Calculations with PBEsol in the unnamed code are used to find, among 16 crystals that contain gallium, a crystal with a bulk modulus of 38 GPa, within 7 GPa. The candidates are treated one at a time. Earlier calculations provide the formation energy for every candidate. These values are collected below.

| candidate | formation energy (eV/atom) |
|---|---|
| Al2GaAsP2 (Cm) | -0.47 |
| Ga6SbAs2P3 (Pm) | -0.30 |
| AlGa3InP5 (R3m) | -0.38 |
| Ga2CdTe4 (I-4) | -0.33 |
| Ga2GeO5 (C2/c) | -1.82 |
| AlGa5As2P4 (P3m1) | -0.24 |
| GaInSe3 (P6_3/mmc) | -0.37 |
| LaAlGa (P-6m2) | -0.60 |
| AlGaAu (R-3m) | -0.34 |
| Ga2O3 (Pbcn) | -1.88 |
| AlGaBi2 (I-42d) | 0.08 |
| Al4GaB7N12 (P3m1) | -0.96 |
| Ga6PN5 (P31m) | -0.45 |
| AlGaInP3 (P3m1) | -0.37 |
| Al2GaCo3 (P4/mmm) | -0.53 |
| Sc2AlGa4InO12 (P1) | -2.39 |

Among crystals that contain gallium, a higher formation energy has generally been found to accompany a lower bulk modulus in earlier results. The selection of candidates is guided accordingly.

The first candidate is AlGa3InP5, with a bulk modulus of 80 GPa. Since the result exceeds the target, the next candidate is chosen with a higher formation energy. This is AlGaBi2, with a formation energy of 0.08 eV/atom, and its calculation yields 42 GPa. The deviation from the target lies within the tolerance. This crystal is accordingly the one sought, found after two runs.